The search covers 13 crystals of three elements. The goal is a minimum direct gap of 0.51 eV, within 0.10 eV. Each candidate is calculated in turn with LDA in PySCF. The crystal structures used here were relaxed beforehand with PBEsol. The mean atomic mass of each candidate is already known:

| candidate | structure | mean atomic mass (u) |
|---|---|---|
| NaLi5P2 | P3m1 | 14.95 |
| Al2InSb3 | P3m1 | 89.01 |
| BaTiO3 | Amm2 | 46.64 |
| SrHfO3 | R-3c | 62.82 |
| CdSiAs2 | I-42d | 72.58 |
| Si5GeN8 | F-43m | 23.22 |
| VCu3Te4 | P-43m | 94.00 |
| HfGeO3 | cubic perovskite | 59.82 |
| Ba2SbCl | R-3m | 107.97 |
| La2SO2 | P-3m1 | 68.38 |
| Li3BiTe3 | R3c | 87.51 |
| Lu2AsN | P3m1 | 109.72 |
| Ba2NCl | R-3m | 81.03 |

Earlier results for crystals of three elements show that a higher mean atomic mass mostly goes with a smaller minimum direct gap. This guides the choice among the candidates.

1. First comes NaLi5P2, with a minimum direct gap of 1.63 eV.
2. The value is too high. So the next pick is HfGeO3, whose mean atomic mass is higher, at 59.82 u. It gives 1.75 eV.
3. HfGeO3 moved the result the wrong way despite its mean atomic mass. The mean atomic mass does not decide everything. The search continues. To bring the result down, we choose a crystal with a higher mean atomic mass, Al2InSb3 at 89.01 u, which gives 0.50 eV.

This crystal is the one sought. No further candidates need checking.